This search looks among 10 crystals that contain mercury for one with a maximum zone-centre phonon frequency without LO shift of 87.19 cm⁻¹, within 10.00 cm⁻¹. Candidates are calculated one by one with r2SCAN+rVV10 in VASP.

The mean nearest-neighbour distance of every candidate is known from earlier calculations. We list them below.

```
candidate,structure,mean nearest-neighbour distance (Å)
MgHgS2,R3m,2.492
HgGeS,P3m1,2.748
HgS,rock salt,2.752
Hg2Sn,antifluorite,2.997
HgSnS2,R3m,2.592
HgPbS2,R3m,2.597
MgCdHgTe3,P3m1,2.808
MgCdHgS3,P3m1,2.493
HgAs2O6,P-31m,1.896
MgCdHgSe3,P3m1,2.610
```

Among crystals that contain mercury, a larger mean nearest-neighbour distance mostly goes with a lower maximum zone-centre phonon frequency without LO shift. This follows from earlier results and guides the search.

MgHgS2 is the first candidate. It gives 365.16 cm⁻¹.

The value exceeds the target. Hg2Sn, whose mean nearest-neighbour distance is larger at 2.997 Å, is calculated next. It gives 84.10 cm⁻¹.

The result is close enough to the target of 87.19 cm⁻¹. This crystal is the answer, found after two runs.